**Finding the pressure at which TiNb3O8 (Immm) reaches a target volume per atom**

We sought the pressure at which the volume per atom of TiNb3O8 (Immm) reaches 11.60 Å³, within 0.04 Å³, using revPBE calculations in SIESTA. Within this study, runs can be made at 0, 4, 8 and 16 GPa and at no other setting.

Starting from 8 GPa, we obtain 11.43 Å³.

At this stage the result was too low. It is known that pressure lowers the volume per atom, so 0 GPa was chosen next, giving 11.84 Å³.

Linear estimation from the last two results places the target near 4.7 GPa, so we ran 4 GPa, which yields 11.62 Å³.

No further settings were tried, as this value falls within the tolerance. The search thus required three runs.

For completeness, the table below gives every run described above in chronological order.

| pressure (GPa) | volume per atom (Å³) |
|---|---|
| 8 | 11.43 |
| 0 | 11.84 |
| 4 | 11.62 |